Finding the strain along [100] under uniaxial stress that gives Ge4TeSe2S (Pm) a chosen band gap

The question here is which strain along [100] under uniaxial stress brings the band gap of Ge4TeSe2S (Pm) to 0.737 eV, with a tolerance of 0.007 eV. The runs were done with SCAN in VASP 6.6.1. The crystal structures were relaxed beforehand with r2SCAN+rVV10. Keep in mind that runs can be done only at -1.5, -0.75, 0, +0.75 and +1.5 %.

The search begins with a run at +0.75 %, which gives 0.870 eV.

The result lies too high. A single run shows no direction, so we add one at -0.75 %, giving 0.783 eV.

From the last two runs, a linear estimate places the target at about -1.54 %. At -1.5 %, the nearest available setting, we obtain 0.741 eV.

This is within the tolerance, so the search ends here.